For HfSnSe4 (single layer), find the share of Se replaced by S that gives a lattice parameter b of 6.383 Å, to within 0.010 Å. You compute each setting with PBEsol in GPAW. For this task, you pick your runs from 0, 37.5, 50, 75 and 100 % and from nothing else.

A first calculation at 100 % gives 6.343 Å.

Since the first run sits at an end of the available range and falls short of the target, the search continues on the one side that is left. The next run uses 50 % and gives 6.478 Å.

Drawing a straight line through the last two results puts the target near 85 %. The run at 75 %, the nearest setting, gives 6.405 Å.

None of the available settings works. The results for 75 % and 100 % enclose the target of 6.383 Å, and both lie outside the tolerance. Of the two, 75 % comes closest with 6.405 Å. A linear estimate places the target at about 84 %.